Screening crystals that contain palladium for a target maximum zone-centre phonon frequency without LO shift

To find which of 13 crystals that contain palladium came to a maximum zone-centre phonon frequency without LO shift of 352 cm⁻¹, within 8 cm⁻¹, candidates were calculated singly in MACE with MACE-MPA-0.

Each candidate's mean atomic mass had been known before the search and is given here.

```
candidate	mean atomic mass (u)
LiGa2Pd (Heusler)	63.20
Pd4SiGe3 (Pm)	83.96
ScInPdPt (F-43m)	115.32
ZrTaZnPd (P4mm)	110.99
V6PdPt (P4/mmm)	75.89
PrInPdO4 (I4mm)	60.88
PdMoSi (half-Heusler)	76.82
Ti3PdSi4 (Pm)	45.30
PdPtRu2Si2 (P-6m2)	93.30
Eu3In4Pd4 (I-43m)	121.89
PdMoGe (P4/nmm)	91.67
SrZrPd4Si4 (P4mm)	71.69
Mn2FePd4Pt (Pmm2)	98.31
```

For crystals that contain palladium, earlier results indicated that the maximum zone-centre phonon frequency without LO shift was mostly lower where the mean atomic mass was higher. This rule guided the search.

1. The calculation for PdMoSi, the starting candidate, gave 272 cm⁻¹.
2. Since the value fell short of the target, the next candidate was PrInPdO4, with a lower mean atomic mass of 60.88 u. Its result was 598 cm⁻¹.
3. From the last two results, a straight line gave a mean atomic mass of about 72.91 u for the target. SrZrPd4Si4, at 71.69 u, was the nearest remaining crystal and gave 357 cm⁻¹.

This crystal matched the target of 352 cm⁻¹, and the search was ended after three runs.